Finding the share of Ge replaced by C that gives Si3Ge4Sn (Cm) the wanted lattice parameter a

This entry searches for the share of Ge replaced by C at which the lattice parameter a of Si3Ge4Sn (Cm) is 11.952 Å, allowing 0.200 Å. GFN1-xTB calculations in tblite supply the values. The calculations can be set up at 0, 25, 50, 75 and 100 %, and at no other settings.

Starting at 75 %, the calculation gives 11.331 Å. Too low so far. Since a single run gives no direction, a second one follows at 25 %, with 12.890 Å. From the last two runs, a linear estimate gives 55 %. The closest setting available is 50 %, and it gives 12.005 Å. This lies within the tolerance of the target, so the search ends here.